Exercise: tuning the band gap of Al2GaAs2P (I-4m2) through the biaxial strain in the (001) plane

The band gap of Al2GaAs2P (I-4m2) depends on the biaxial strain in the (001) plane. We look for the biaxial strain in the (001) plane at which it equals 1.093 eV, within 0.020 eV. All runs use PBE in Quantum ESPRESSO. The allowed settings are 0, +1, +2 and +3 %, and no others.

Start with a run at 0 %. This gives 1.299 eV.
The first setting lies at the end of the range. Its value is too high. So the search continues on the one side that is left, with +1 %. This gives 1.231 eV.
From the last two points, a straight line predicts the target at roughly +3.0 %. We choose +3 %, which is closest. The result is 0.943 eV.
We draw a straight line through the last two results. It meets the target near +2.0 %. We run at +2 %, the closest setting, and get 1.086 eV.
The value matches the target within the tolerance. The search is complete after four runs.